**A worked search: in-plane Young's modulus across single layers that contain selenium**

This example shows how to search 15 single layers that contain selenium for an in-plane Young's modulus of 14.2 N/m, to within 2.0 N/m, by calculating the in-plane Young's modulus of one candidate at a time with CHGNet 0.3.0 in the chgnet package. Earlier calculations give the mean nearest-neighbour distance for every candidate, as shown here.

\begin{tabular}{lr}
\hline
candidate & mean nearest-neighbour distance (Å) \\
\hline
Hf2TeSe3 & 2.7023 \\
HfTeSe & 2.7582 \\
ZrSe2 & 2.7097 \\
SnSeS & 2.6502 \\
GaAgSeS & 2.4617 \\
MoSe2 & 2.5452 \\
TiSe2 & 2.5700 \\
Hf2Te3Se & 2.7703 \\
HfTi2Se6 & 2.5948 \\
W2Se3S & 2.4848 \\
Nb2Se3S & 2.5539 \\
Bi2Se3 & 2.9222 \\
ReSeS & 2.4311 \\
WSe2 & 2.5499 \\
GaTlSeS & 2.5820 \\
\hline
\end{tabular}

We can use earlier results for single layers that contain selenium here: those with a larger mean nearest-neighbour distance mostly have a lower in-plane Young's modulus, so this guides the choice.

The search starts with WSe2, for which we obtain 71.1 N/m. Too high. Following the rule of thumb, we move to a larger mean nearest-neighbour distance and try Bi2Se3 (2.9222 Å), which gives 2.2 N/m. Too low. Following the rule of thumb, we move to a smaller mean nearest-neighbour distance and try HfTeSe (2.7582 Å), which gives 19.1 N/m. Using a linear estimate from the last two results, the target should lie at a mean nearest-neighbour distance of about 2.8058 Å. The nearest candidate left is Hf2Te3Se, at 2.7703 Å, which gives 15.3 N/m. That is close enough to the target of 14.2 N/m, so the search ends with this crystal.